# Screening crystals that contain nickel for a target maximum atomic spin moment

Target: a maximum atomic spin moment of 2.00 μB, within 0.10 μB. Candidates: 12 crystals that contain nickel. Method: revPBE in SIESTA 5.4.2, one candidate at a time. The crystal structures were relaxed with PBEsol before these calculations.

For each candidate, the density of states near the Fermi level is known from earlier calculations. The table shows these values.

| candidate | structure | DOS within 0.2 eV of the Fermi level (states/eV per atom) |
|---|---|---|
| NiReBi | half-Heusler | 1.1 |
| CoNi2Cu | P2/m | 1.3 |
| Fe4CoNi3 | P4mm | 1.0 |
| Ni3Cu | I4/mmm | 1.2 |
| MnFeNiPt | Pmmm | 1.2 |
| MnCoNiGe | F-43m | 0.9 |
| NiPt | R-3m | 1.4 |
| MnNi2Sn | Heusler | 0.6 |
| MnNiPdGe | F-43m | 0.5 |
| Co3Ni3Pt | R3m | 1.2 |
| FeNi | WC type | 0.8 |
| CoNiPt2 | Pmmm | 1.1 |

Among crystals that contain nickel, a higher density of states near the Fermi level mostly goes with a smaller maximum atomic spin moment. Earlier results show this, and the search uses it.

First we calculate MnNi2Sn. The maximum atomic spin moment is 3.66 μB.

This is too high. So a crystal with a higher density of states near the Fermi level is next: Fe4CoNi3, with 1.0 states/eV per atom. It gives 2.55 μB.

The result is above the target. Next is NiReBi, whose density of states near the Fermi level is higher, at 1.1 states/eV per atom. It gives 2.05 μB.

The search is complete. This is the crystal it was looking for.